We're looking among 10 crystals of space group Pm-3m that contain fluorine for one with a Young's modulus of 55 GPa, give or take 1 GPa. Each candidate is calculated with PET-OMAD-S in UPET, one after the other.

Earlier calculations give us the mean nearest-neighbour distance for each candidate. They are collected here:

| candidate | mean nearest-neighbour distance (Å) |
|---|---|
| Cs3RbF4 | 2.94 |
| K4ClF3 | 2.83 |
| K4IF3 | 3.04 |
| BaPb3F8 | 2.57 |
| Na4IF3 | 2.71 |
| Cs3KF4 | 2.92 |
| Rb4BrF3 | 3.06 |
| K4BrF3 | 2.90 |
| Rb4IF3 | 3.19 |
| Na4Br3F | 2.87 |

So for crystals of space group Pm-3m that contain fluorine, the earlier results suggest a rule: when the mean nearest-neighbour distance is larger, the Young's modulus is mostly lower. We use that to pick candidates. First we calculate Na4Br3F. The result is 36 GPa. The result is below the target, so we pick a crystal with a smaller mean nearest-neighbour distance, namely BaPb3F8 at 2.57 Å, and get 54 GPa. Since the result is within the tolerance of the target value, this is the crystal we wanted.